Which of 9 crystals of space group Pm-3n reaches a lattice parameter a of 5.1409 Å, within 0.0100 Å? MS2 calculations in VASP 6.6.1 test one candidate at a time.

Below, the mean atomic mass of each candidate, known in advance.

```
candidate  mean atomic mass (u)
V3Si                      45.23
V3Pb                      90.01
Ta3Sn                    165.39
Ta3Pd                    162.32
Ta3Sb                    166.15
Nb3Sn                     99.36
Nb3In                     98.38
Ta3Rh                    161.44
V3Sn                      67.88
```

Among crystals of space group Pm-3n, those whose mean atomic mass is higher have mostly shown a larger lattice parameter a in earlier results. The search uses this as a guide.

First up is V3Si, at 4.6807 Å. To go up, the next choice is Ta3Rh, whose mean atomic mass of 161.44 u is higher. It gives 5.1104 Å. Since the result falls short of the target, the next candidate is chosen with a higher mean atomic mass. This is Ta3Sb, with a mean atomic mass of 166.15 u, and its calculation yields 5.2352 Å. This is too high. The next candidate should have a lower mean atomic mass. Ta3Pd, at 162.32 u, gives 5.1341 Å. The result meets the target of 5.1409 Å, which ends the search with this crystal.